Setting the mean nearest-neighbour distance of SiC (wurtzite) by adjustment of shear strain between [11-20] and [1-100]

For SiC (wurtzite), the shear strain between [11-20] and [1-100] is varied until the calculated mean nearest-neighbour distance equals 1.875 Å within 0.001 Å. All runs use EDIP in LAMMPS. Calculations are available only at the following settings: 0, +2.25, +4.5 and +6.75 %.

An initial run is made at 0 % and gives 1.889 Å. The first run used the setting at one end of the available range, and its result was too high. Only settings on one side therefore remain, and the next run uses +2.25 %. It gives 1.882 Å.

Drawing a straight line through the two most recent results gives an estimate of about +4.5 %. At +4.5 %, the nearest setting available, the value is 1.875 Å. The result agrees with the target of 1.875 Å within the tolerance, so no further runs are needed.